This search aims to find which of 10 crystals of four elements reaches a minimum direct gap of 1.55 eV, to within 0.04 eV. The calculations use PW91 in GPAW, one crystal after another.

For every candidate, the volume per atom is known from previous calculations, as the following table shows.

| candidate | structure | volume per atom (Å³) |
|---|---|---|
| AlGaInP3 | Imm2 | 22.66 |
| AlInCu2O4 | P-3m1 | 12.17 |
| ScTaGe2O6 | Fm-3m | 13.02 |
| TiPbSO2 | P4mm | 17.08 |
| Y2ScAlO6 | P4/mmm | 11.48 |
| ScAlGaN3 | P3m1 | 9.92 |
| AlGaInP3 | P3m1 | 22.70 |
| Sr2InAgO4 | P4/mmm | 18.05 |
| AlGaSbP | Pmm2 | 25.16 |
| ZnCdSeS | R3m | 24.60 |

The choice is guided by a trend seen in earlier results for crystals of four elements: those with a larger volume per atom mostly have a smaller minimum direct gap.

1. First in line is ScAlGaN3, with a calculated minimum direct gap of 2.10 eV.
2. Since the value is above the target, the search moves to a crystal with a larger volume per atom, namely TiPbSO2 (17.08 Å³), which gives 1.48 eV.
3. The value lies below the target. A smaller volume per atom is needed, and ScTaGe2O6, with 13.02 Å³, gives 1.63 eV.

After three runs, the search ends without a match. Judging by the results gathered so far and the rule that steered the search, the crystal we are looking for should have its volume per atom somewhere between 13.02 Å³ and 17.08 Å³, yet none of the candidates still untried falls in that window. The nearest result came from TiPbSO2, at 1.48 eV.